For Si2GeO6 (C222), the biaxial strain in the (100) plane is sought that brings the mean nearest-neighbour distance to 1.632 Å, within 0.001 Å, using PET-OMat-S calculations in UPET 0.3.1. The accessible settings are limited to -2, -1, 0, +1 and +2 %.

At -1 %, the first run yields 1.635 Å. The current value is too high, and stretching a crystal usually moves its atoms apart. This points to -2 % as the next setting. It gives 1.632 Å. The result lies close enough to 1.632 Å, within the tolerance, and the search is complete.